At which biaxial strain in the (100) plane does the band gap of Ti2Pb4Sb2O13 (Imm2) reach 1.41 eV, within 0.01 eV? Calculations with PBE in VASP answer this. We can run the calculation at -1.5, -0.75, 0, +0.75 and +1.5 % only.

At 0 %, the first run gives 1.35 eV. This is too low. One run does not show which way to go. So a second run is made at +0.75 %. It gives 1.38 eV. A linear estimate from the last two runs gives about +1.50 %. The closest setting we can use is +1.5 %. The result is 1.41 eV. The value lies within the tolerance, so we stop.